### Solution: choosing the pressure that gives TiMnO3 (R3c) its wanted lattice parameter c

Sought is the pressure that brings the lattice parameter c of TiMnO3 (R3c) to 13.563 Å, to within 0.020 Å, as calculated with r2SCAN in VASP. Only the following settings are available: 0, 2.5, 5, 7.5 and 10 GPa.

At 0 GPa, the first run gives 13.809 Å.

Next step: 5 GPa, chosen because the value is too high and pressure usually shortens the lattice parameters. This run gives 13.638 Å.

From the last two runs, a linear estimate gives about 7.2 GPa. Of the settings available, 7.5 GPa is nearest: 13.559 Å.

This is within the tolerance, so the search ends here.

The table below collects every run from the steps above, in the order they were carried out.

| pressure (GPa) | c (Å) |
|---|---|
| 0 | 13.809 |
| 5 | 13.638 |
| 7.5 | 13.559 |